Target density for HfTi3O8 (C2/m): a scan over biaxial strain in the (100) plane

This search looks for the biaxial strain in the (100) plane that brings the density of HfTi3O8 (C2/m) to 5.71 g/cm³. A deviation of up to 0.01 g/cm³ is accepted. All runs use PET-MAD-S 1.6 in UPET. Runs were possible only at the settings -2, -1, 0, +1 and +2 %.

We begin at −1 %. The result is 5.74 g/cm³. The value obtained so far is too high. Since stretching a crystal usually lowers its density, the search moves to +1 %. This run gives 5.66 g/cm³. Fitting a straight line to the last two runs points to about −0.2 %. We take 0 % as the nearest option. The result is 5.70 g/cm³. This value meets the target of 5.71 g/cm³ within the tolerance. The search is complete.